How the biaxial strain in the (010) plane must be set to reach the wanted band gap in BaCa3O4 (C2/m)

We seek the biaxial strain in the (010) plane at which BaCa3O4 (C2/m) has a band gap of 2.79 eV (tolerance 0.01 eV). The band gap is calculated with PBEsol, using GPAW 26.7.0. Only -2.25, -1.5, -0.75 and 0 % may be used as settings for the runs.

Run 1 at 0 %: 2.91 eV.

The first run, at the outermost setting, gave a value that is too high. With that, the search can only move in one direction. Next comes −1.5 %, with a result of 2.84 eV.

A straight line through the two latest results meets the target near −2.57 %, so the next run is at −2.25 %: 2.79 eV.

The result agrees with the target of 2.79 eV within the tolerance, so no further runs are needed.

Below is a summary of every run, listed in the order in which it was done.

```json
[
  {"strain (%)": 0, "band gap (eV)": 2.91},
  {"strain (%)": -1.5, "band gap (eV)": 2.84},
  {"strain (%)": -2.25, "band gap (eV)": 2.79}
]
```